**Finding the strain along [001] under uniaxial stress at which InNi2Sb (Pmma) reaches a target uniaxial stress**

This section seeks the strain along [001] under uniaxial stress that brings the uniaxial stress of InNi2Sb (Pmma) to 0.654 GPa, within 0.100 GPa. The calculations are done with PET-OMat-S in UPET 0.3.1. Only the settings -2, -1, +1 and +2 % were available for the runs.

A first run is made at −1 % and gives −0.790 GPa.

It is known that more stretching needs more tensile stress. With the present value too low, the next run therefore uses +1 %, which yields 0.701 GPa.

Since this result is close enough to the target of 0.654 GPa, the search ends.